A reflectance at 589 nm of 40 %, within 1 %, was sought among 8 crystals of two elements by calculating one candidate at a time with r2SCAN+D3(BJ) in VASP 6.6.1. For each candidate, the band gap is known from previous calculations and is shown in the table below.

| candidate | structure | band gap (eV) |
|---|---|---|
| SiTe2 | CdI2 type | 0.000 |
| HfS2 | P6_3/mmc | 0.422 |
| SiO2 | CdI2 type | 7.203 |
| RuO4 | C2/c | 2.581 |
| SiSe2 | CdI2 type | 0.733 |
| ZrS2 | P6_3/mmc | 0.273 |
| TiSe5 | Cmcm | 0.000 |
| SiS2 | CdI2 type | 1.736 |

Earlier results for crystals of two elements show that those with a larger band gap mostly have a lower reflectance at 589 nm. This relation was used to guide the choice of candidates.

The search was begun with ZrS2, for which 29 % was obtained. This result is too low, so a candidate with a smaller band gap was taken next: SiTe2, with a band gap of 0.000 eV. It gave 40 %. The result matches the target of 40 %, and the search among the crystals was ended.